This search covers 11 crystals of space group P3m1. The target is a volume per atom of 10.558 Å³, within 0.600 Å³, and each candidate gets its own r2SCAN run in VASP.

We already have the mean atomic mass for each crystal, listed below.

| candidate | mean atomic mass (u) |
|---|---|
| Y2AlInN4 | 47.0 |
| Mg4TiSiO8 | 21.5 |
| MgZn2TeSe2 | 73.4 |
| Ga5InSbAs5 | 80.0 |
| Al5Ga3As8 | 59.0 |
| CaMg2AsP | 38.9 |
| VW2Mo3C6 | 64.9 |
| Ti2VCN2 | 31.1 |
| AgAuSn2 | 135.6 |
| Si2Sn3Pb3 | 129.2 |
| Nb5MoP3C3 | 57.5 |

For crystals of space group P3m1, those with a higher mean atomic mass mostly have a larger volume per atom. We use this to choose the next candidate. The first candidate is MgZn2TeSe2. Its volume per atom comes out as 25.944 Å³. This is too high, so we pick a crystal with a lower mean atomic mass: Mg4TiSiO8, at 21.5 u. It gives 10.828 Å³. That matches 10.558 Å³. The search ends after two runs.